Which of the films with (100) faces has the ionisation energy we need

The question was which of these 11 films with (100) faces reaches an ionisation energy of 7.98 eV, give or take 0.08 eV. I worked through them one by one with WC in GPAW. The atomic positions and cells were taken from a prior r2SCAN relaxation. The table below lists the band gap of each candidate, which I took from earlier calculations.

| candidate | crystal structure | film | band gap (eV) |
|---|---|---|---|
| SiGe(100) | Ama2 | 9.8 Å, H-capped | 0.99 |
| MgHg2Te3(100) | I-4m2 | 6.9 Å | 1.07 |
| SiGeO4(100) | Cmmm | 15.3 Å | 2.72 |
| Ga2InAs2P(100) | Imm2 | 8.1 Å | 1.15 |
| Al2InSb3(100) | I-4m2 | 11.1 Å | 0.53 |
| Al4InSb4P(100) | I-4 | 9.6 Å | 0.52 |
| BaH2(100) | Pnma | 6.6 Å | 2.55 |
| Ga2In3As5(100) | Imm2 | 6.3 Å | 0.50 |
| MgZn2Te3(100) | Imm2 | 6.5 Å | 1.86 |
| BaMgSi(100) | P4/nmm | 4.6 Å | 0.41 |
| Sr2TiSnO6(100) | I4/m | 11.2 Å | 2.67 |

Among films with (100) faces, a larger band gap has mostly gone with a higher ionisation energy in earlier results. I let that steer which candidate to try.

1. First up was BaMgSi(100), at 1.99 eV.
2. Too low. Next I took SiGeO4(100), whose band gap is larger (2.72 eV), and got 7.93 eV.

So this is the crystal I was looking for, and I stopped after two runs.